### Search over biaxial strain in its plane for a target electron affinity in GeP (single layer)

This section determines the biaxial strain in its plane that gives GeP (single layer) an electron affinity of 3.918 eV, within 0.009 eV, from r2SCAN+D3(BJ) calculations in GPAW 26.7.0. The geometries stem from an earlier relaxation at the LDA level. The available settings are limited to 0, +0.75, +1.5 and +2.25 %.

The first run, at 0 %, gives 3.860 eV. Since the first run starts from the edge of the range and gives too low a value, the search can only move one way. The run with +1.5 % follows and gives 3.971 eV. From a straight line through the two most recent runs, the target lies at roughly +0.78 %. At +0.75 %, the closest available setting, we find 3.914 eV. This value is within the tolerance, which ends the search.